We sought, among 10 crystals that contain scandium, a crystal with a formation energy of -1.138 eV/atom to within 0.060 eV/atom. Candidates were calculated one after another with r2SCAN using VASP 6.6.1. The mean atomic mass of each candidate is already known and is listed below.

| candidate | mean atomic mass (u) |
|---|---|
| Sc2AlIn3N6 (Pm) | 45.4 |
| Sc3Al3Ga2As8 (Cmm2) | 59.7 |
| ScBi (rock salt) | 127.0 |
| ScIn2N3 (Immm) | 52.8 |
| YSc3N (Pm-3m) | 47.6 |
| MgSc2S4 (spinel) | 34.6 |
| Sc2CdO4 (R3m) | 38.0 |
| Sc2SnTe4 (I-4m2) | 102.7 |
| Lu3ScOs8 (P3m1) | 174.3 |
| Sc2BiP (P6_3/mmc) | 82.5 |

Earlier results establish a tendency within crystals that contain scandium: those with a higher mean atomic mass mostly have a higher formation energy. The candidates were chosen with this in mind. We began with MgSc2S4, for which the formation energy is -2.074 eV/atom. Since the result is too low, Sc2BiP, whose mean atomic mass is higher at 82.5 u, was calculated next, giving -1.250 eV/atom. Linear estimation from the two most recent results points to a mean atomic mass of about 89.0 u. Among the remaining crystals, Sc2SnTe4, with 102.7 u, is closest and gave -0.995 eV/atom. With the target set at -1.138 eV/atom, the search did not yield a matching crystal. The rule applied throughout, together with the results obtained, constrains the mean atomic mass of the wanted crystal to lie between 82.5 u and 102.7 u. None of the candidates not yet examined falls in this window, and the best approximation remains Sc2BiP, with -1.250 eV/atom.